Which strain along [0001] under uniaxial stress gives NbN (WC type) a volume per atom of 11.082 Å³, within 0.010 Å³? Runs with PET-MAD-S 1.6 in UPET settle this. Calculations can only be run at the following settings: -1, 0, +1 and +2 %.

We start at 0 % and obtain 10.954 Å³. The value so far is too low. Since stretching a crystal usually gives it more volume, the next setting to try is +2 %, which gives 11.085 Å³. This falls within the tolerance, which ends the search. By interpolation, the setting for exactly 11.082 Å³ is about +1.95 %.